**Finding the biaxial strain in the (100) plane that gives Si3Ge3PbC (Pmm2) a chosen mean nearest-neighbour distance**

This entry seeks the biaxial strain in the (100) plane at which Si3Ge3PbC (Pmm2) has a mean nearest-neighbour distance of 2.208 Å. A deviation of 0.002 Å is accepted. The runs use PBEsol in VASP. Each run must use one of the settings -1, 0, +1 and +2 %.

At 0 % the result is 2.219 Å. It is known that stretching a crystal usually moves its atoms apart. The value reached so far is too high. The next run therefore uses -1 %. Its result is 2.209 Å. The tolerance is met. The search is complete after two runs.